Here the task was to find, among 12 films with (010) faces, a crystal with an ionisation energy of 6.9 eV (tolerance 0.1 eV). We worked through them one by one with LAK calculations in VASP. The geometries came from an earlier relaxation with PBEsol. Here is the band gap for each candidate, as known from earlier calculations.

| candidate | crystal structure | film | band gap (eV) |
|---|---|---|---|
| PdSeS(010) | P2_1/c | 5.8 Å | 0.73 |
| AlGa2Sb2As(010) | Imm2 | 8.5 Å | 0.99 |
| ZnGeN2(010) | Pna2_1 | 9.6 Å | 2.14 |
| CsHClF(010) | Ima2 | 6.9 Å | 5.79 |
| SnSiO4(010) | Pc | 10.7 Å | 3.39 |
| Ge2Sb2Te5(010) | Cm | 6.0 Å | 0.40 |
| Ta2O5(010) | Cmmm | 6.5 Å | 2.62 |
| Al2GaInSb4(010) | Cm | 6.6 Å | 0.24 |
| ZrHfO4(010) | Pmmn | 3.6 Å | 4.21 |
| SnPb4Se5(010) | R-3m | 4.3 Å | 1.57 |
| ScAlInN3(010) | Imm2 | 8.9 Å | 2.09 |
| PbF2(010) | Pnma | 7.7 Å | 4.89 |

Among films with (010) faces, earlier results showed a larger band gap mostly going with a higher ionisation energy, and that guided which candidate we picked.

Our first calculation was for ScAlInN3(010) and gave an ionisation energy of 4.5 eV. That was too low, so the next crystal had a larger band gap. It was PbF2(010), with 4.89 eV, and it gave 6.9 eV. So this crystal was the one, and the search ended.